The question is which pressure brings the mean nearest-neighbour distance of Ba2TiSnO6 (P4/mmm) to 2.157 Å, within 0.001 Å. Runs with r2SCAN in VASP 6.6.1 are used to find it. The search is restricted to 0, 2, 4 and 6 GPa, since runs are possible at these settings alone.

The search begins at 2 GPa, which gives 2.164 Å. It is known that pressure usually brings the atoms closer together. With the current value too high, this fixes the side on which the next setting lies. The run at 6 GPa gave 2.150 Å.

A linear estimate puts the target at roughly 4.0 GPa. The nearest setting, 4 GPa, gives 2.157 Å. With this result, the target of 2.157 Å is met within the tolerance. The search is complete.